The aim is to find the biaxial strain in the (010) plane at which the mean nearest-neighbour distance of SiSn (Cm) reaches 2.533 Å, within 0.003 Å. This is determined by a series of PBE calculations in CP2K. Within this study, a crystal can be evaluated at -2, -1, 0, +1 and +2 % only.

Starting at -2 %, one obtains 2.520 Å. The result up to this point is too low. Given that stretching a crystal usually moves its atoms apart, the setting -1 % is examined next. It gives 2.532 Å. This is within the tolerance around the target, and no further runs are needed. The search required two runs in total.